To find out at which thickness of a film with (110) faces the density of states near the Fermi level of WSi2 (I4/mmm) equals 0.472 states/eV per atom within 0.004 states/eV per atom, a series of PBEsol runs was made in VASP. We only have calculations at 4.5, 6.8, 9.1 and 11.3 Å, so those are the settings to choose from.

We start at 4.5 Å, which gives 0.711 states/eV per atom.

An extreme setting was tried first. The value there is too high. Only one direction is left open. Setting 6.8 Å is run next. It yields 0.697 states/eV per atom.

Right direction, too small a step. A run further along, at 9.1 Å, comes out at 0.483 states/eV per atom.

That moved toward the target but fell short, so we continue to 11.3 Å and get 0.473 states/eV per atom.

That meets the target: at 11.3 Å the value is 0.473 states/eV per atom, after four runs.